This search runs through 15 crystals that contain niobium, one calculation at a time, until one has a mean nearest-neighbour distance of 1.942 Å, within 0.030 Å. All calculations use HSE06 in the unnamed code.

To guide the choice, the table below gives the mean atomic mass of each candidate, which is known in advance.

| candidate | mean atomic mass (u) |
|---|---|
| ZrNbC2 (P-3m1) | 52.04 |
| ZrNbV4 (Cm) | 64.65 |
| Nb4Se3S (P-6m2) | 80.07 |
| Nb2AlN (R-3m) | 56.70 |
| Nb4C3N (Fmm2) | 52.71 |
| NbCo2Rh (P4/mmm) | 78.42 |
| ZrNb2WN4 (P3m1) | 64.61 |
| TiNb2WC4 (P3m1) | 58.20 |
| TaNb2Mo3 (P4/mmm) | 109.10 |
| TaNb (R-3m) | 136.93 |
| SrNb6O16 (Amm2) | 39.18 |
| TaNb6 (I4/mmm) | 105.48 |
| Nb4V2C3 (P-3m1) | 56.62 |
| Nb3B2 (P4/mbm) | 60.07 |
| Ta2Nb4C3 (P-3m1) | 85.51 |

Among crystals that contain niobium, a higher mean atomic mass has mostly gone together with a larger mean nearest-neighbour distance in earlier results, and the search makes use of this. We start with TaNb6. Its mean nearest-neighbour distance is 2.846 Å. The result is above the target. Turning to a crystal with a lower mean atomic mass, we pick SrNb6O16 (39.18 u) and get 1.948 Å. The target of 1.942 Å has now been reached closely enough, and this crystal ends the search after two runs.